Target effective electron mass in crystals of space group P4/nmm: a candidate search

For 11 crystals of space group P4/nmm, the aim is to find one with an effective electron mass of 0.7 mₑ (tolerance 0.1 mₑ). The effective electron mass was obtained one candidate at a time, using rev-vdW-DF2 in VASP. Earlier calculations provide minimum direct gap for all candidates, as summarised below.

| candidate | minimum direct gap (eV) |
|---|---|
| SnPbO2 | 1.67 |
| BiIO | 1.76 |
| Pb2SeS | 0.33 |
| MgCdO2 | 1.43 |
| BiBrO | 2.29 |
| CaGeCl4 | 3.23 |
| CaSnCl4 | 3.14 |
| MgPbO2 | 1.80 |
| ZnGeO2 | 2.09 |
| CdPbO2 | 1.67 |
| Bi2S2O | 0.91 |

Among crystals of space group P4/nmm, minimum direct gap and effective electron mass mostly rise together according to earlier results. This trend was used to pick the next candidate. A first calculation for ZnGeO2 yields 0.5 mₑ. Too low a value is obtained, so the search moves to a larger minimum direct gap. CaSnCl4, at 3.14 eV, gives 0.6 mₑ. The target is met by CaSnCl4, which gives 0.6 mₑ. In total, two runs were needed.